In this example we wanted to know at which pressure the density of VB2 (P6/mmm) reached 5.47 g/cm³, within 0.02 g/cm³. We answered this with PET-OMAD-S calculations in UPET. We restricted ourselves to 0, 5, 10 and 15 GPa, because no calculations could be carried out at any other setting.

We started at 0 GPa and got 5.24 g/cm³. At this point the value was too low. We knew that pressure raises the density, so we chose 10 GPa as the next setting, on the side that this pointed to. It gave 5.43 g/cm³. The direction was right and the step too small. A run further on, at 15 GPa, gave 5.53 g/cm³. No available setting gave a value within the tolerance. The target of 5.47 g/cm³ was between the results for 10 GPa and 15 GPa, and since these two were neighbours, there was nothing left to test between them. We recorded 10 GPa as the closest, with 5.43 g/cm³, and noted that a straight line between the two results crossed the target at about 12.0 GPa.